Screening crystals that contain aluminium for a target effective electron mass

This search goes through 10 crystals that contain aluminium, calculating the effective electron mass of each in turn with PBE+D3 in CP2K 2026.2, until one reaches 0.11 mₑ within 0.01 mₑ. Prior to these calculations, PBE was used to relax the structures. From earlier calculations, each candidate has a known band gap:

```
candidate          band gap (eV)
Al2InN3 (Cm)                 1.7
Al2Ga2Sb3As (C2)             0.3
LuAl3O6 (R3)                 4.8
Al6GaAs6N (Imm2)             1.0
Al6GaSbAs6 (Imm2)            1.0
AlGa4In3P8 (Pm)              1.0
LaAlO3 (R-3c)                4.0
AlGa4In3N8 (Pm)              0.6
Rb6AlGaO6 (Cm)               2.4
AlGa2SbAs2 (Cm)              0.3
```

The choice is guided by earlier results for crystals that contain aluminium: where the band gap is larger, the effective electron mass is mostly larger too. For AlGa4In3N8, the first candidate, the effective electron mass is 0.09 mₑ. That is too low, so a crystal with a larger band gap is next: Al6GaAs6N, whose band gap is 1.0 eV. It gives 0.11 mₑ. Target reached: Al6GaAs6N gives 0.11 mₑ, close enough to 0.11 mₑ, after two runs in all.